Matching a required elastic constant C44 across crystals that contain indium

We sought to identify which of 12 crystals that contain indium has an elastic constant C44 of 27.7 GPa, to within 2.0 GPa, by calculating the elastic constant C44 of one candidate at a time with PET-OMAD-S in UPET 0.3.1. Earlier calculations provide the formation energy of each candidate. These are collected in the following table.

\begin{tabular}{lr}
\hline
candidate & formation energy (eV/atom) \\
\hline
In2CS (R3m) & 0.2572 \\
Ga2In5Sb7 (R3m) & -0.0740 \\
Al2InAs2P (I-4m2) & -0.3748 \\
In3AgAu2 (R3m) & -0.1571 \\
InAg2Au (P3m1) & 0.0110 \\
Ti3InC (Pm-3m) & -0.6300 \\
In3CuSb2Te2 (P-4m2) & -0.1391 \\
InPt3 (Cu3Au type) & -0.3690 \\
InCuSe2 (I-42d) & -0.4025 \\
Ga3InBi3P (R3m) & 0.0176 \\
Ga3InAsP3 (P3m1) & -0.3030 \\
In3As2P (P3m1) & -0.1938 \\
\hline
\end{tabular}

The selection relied on a trend seen in earlier results for crystals that contain indium, in which a higher formation energy usually accompanies a lower elastic constant C44. The first candidate, InPt3, gave an elastic constant C44 of 80.6 GPa. The result lies above the target. The next candidate, In2CS, has a higher formation energy (0.2572 eV/atom) and gave 20.2 GPa. Since the value was too low, Ga3InBi3P was calculated next, its formation energy of 0.0176 eV/atom being lower. The result was 16.4 GPa. The result for Ga3InBi3P moved away from the target, contrary to the rule of thumb, which indicates that the formation energy is not the only factor. The search was nevertheless continued. To raise the value, a candidate with a lower formation energy was selected. In3CuSb2Te2, with −0.1391 eV/atom, gave 26.4 GPa. This crystal thus satisfies the target of 27.7 GPa and concludes the search.